Using VASP with PBEsol, several runs were made to find the share of Pt replaced by Ni at which TiPtGe (half-Heusler) has an entropy at 298 K of 30.20 J/(K·mol of atoms), allowing a difference of 0.20 J/(K·mol of atoms). No settings other than 0, 25, 50, 75 and 100 % can be used in the calculations.

Starting at 25 %, the calculated value is 29.27 J/(K·mol of atoms). This is lower than the target. To see which direction helps, a second run is made at 75 %, with a result of 26.88 J/(K·mol of atoms). A linear estimate from the last two runs gives about 6 %. The next run is therefore made at 0 %, the nearest available setting, and gives 30.32 J/(K·mol of atoms). This is within the tolerance of the target, so the search ends here.